### Finding the right band gap among crystals of space group R32

This search goes through 10 crystals of space group R32 looking for a band gap of 1.37 eV (tolerance 0.10 eV). Each candidate is calculated on its own, using LDA in FLEUR MaX-R8.1. All geometries had been relaxed with PBE before this step.

The mean atomic mass of each candidate is already known:

| candidate | mean atomic mass (u) |
|---|---|
| BaHfAl2O6 | 46.58 |
| ScAlO3 | 23.99 |
| ScInO3 | 41.55 |
| Zr3TeS2 | 77.57 |
| Zr3Te2S | 93.49 |
| Zr3Mo3Bi2 | 122.44 |
| ScGaO3 | 32.54 |
| MgSnO3 | 38.20 |
| PbTiO3 | 60.61 |
| ZnSnO3 | 46.42 |

The choice is guided by earlier results for crystals of space group R32, where a higher mean atomic mass mostly came with a smaller band gap. First candidate: BaHfAl2O6, with a band gap of 3.02 eV. Since the value exceeds the target, the next candidate is Zr3Te2S, whose mean atomic mass is higher at 93.49 u. Its result is 0.00 eV. Going by a linear estimate, the target sits at a mean atomic mass of about 72.21 u. We ran Zr3TeS2 (77.57 u), the closest left, and got 0.00 eV. Below target. Next is PbTiO3, with a lower mean atomic mass (60.61 u). Result: 0.54 eV. After four runs, the search ends without a suitable crystal. By the guiding rule and what we've computed, its mean atomic mass should lie between 46.58 u and 60.61 u. No untried candidate does. The best we got was 0.54 eV, for PbTiO3.